We sought the biaxial strain in the (001) plane at which the density of Mn2WSn (Heusler) reaches 12.35 g/cm³ to within 0.02 g/cm³, using PET-MAD-S 1.6 calculations in UPET. Runs are available at 0, +1.2, +2.4 and +3.6 % and at no other settings.

The first calculation, at +1.2 %, gave 12.21 g/cm³.
The next setting, 0 %, was selected on physical grounds: the value so far was too low, and stretching a crystal usually lowers its density. This run gave 12.36 g/cm³.
The result is within the tolerance, and no further runs were needed. In total the search took two runs.